**Crystals of 5 elements: selection by formation energy**

Target: a formation energy of -2.629 eV/atom, within 0.090 eV/atom. Candidates: 10 crystals of 5 elements. Each is calculated in turn with SevenNet-0, using SevenNet 0.13.0. Table: mean nearest-neighbour distance for each candidate, from earlier calculations.

```
candidate             mean nearest-neighbour distance (Å)
SrCaNbSnO6 (P4mm)                                  2.1513
Al3In3Sb2As3P (P31m)                               2.5358
SrCaZrHfO6 (F-43m)                                 2.2388
Zn2CdGeSn2O8 (C2/m)                                2.0956
Ga2In4As4PN (C222)                                 2.4061
NaLiTaNbO6 (R3)                                    1.9864
Zr2HfTi3Al2Ni (Amm2)                               2.6939
Al3In3SbAs3P2 (P31m)                               2.5145
Ti2TaPd3Si2Ge (Pm)                                 2.5386
Sr2Ti2P2OF2 (I4/mmm)                               2.3438
```

Since earlier results for crystals of 5 elements mostly pair a larger mean nearest-neighbour distance with a higher formation energy, the search is guided by the mean nearest-neighbour distance.

The search starts with Ga2In4As4PN, which gives -0.131 eV/atom.

The result is above the target. A smaller mean nearest-neighbour distance is needed, so NaLiTaNbO6 (1.9864 Å) comes next and gives -2.583 eV/atom.

This is the crystal sought, and the search stops here after two runs.